## Finding the biaxial strain in the (001) plane at which Co2Sn3 (P-4c2) reaches a target mean nearest-neighbour distance

The question addressed here is the biaxial strain in the (001) plane needed for the mean nearest-neighbour distance of Co2Sn3 (P-4c2) to reach 2.533 Å within 0.002 Å. It is answered by PBEsol calculations run in VASP. Calculations are available only at -2, -1, 0, +1 and +2 %.

A first calculation at 0 % yields 2.524 Å. So far the value is too low. It is known that stretching a crystal usually moves its atoms apart. The next run accordingly used +2 % and obtained 2.544 Å.

A straight line through the last two runs reaches the target at about +0.9 %. The nearest available setting is +1 %, which gives 2.533 Å. The result is close enough to 2.533 Å to lie within the tolerance, so the search stops here.